Dependence of the band gap of MgZnO2 (R-3m) on the biaxial strain in the (0001) plane

The aim is to find the biaxial strain in the (0001) plane at which the band gap of MgZnO2 (R-3m) reaches 2.18 eV, within 0.01 eV. Calculations with PBEsol in CP2K 2026.2 are used to answer this. Calculations are available only at the settings -1.5, -0.75, 0, +0.75 and +1.5 %.

The initial run is made at 0 % and gives 2.28 eV.

A second point is needed, as the value is too high but one run cannot show which way to go. At +1.5 %, the result is 2.18 eV.

This meets the target of 2.18 eV within the tolerance, and the search concludes after two runs.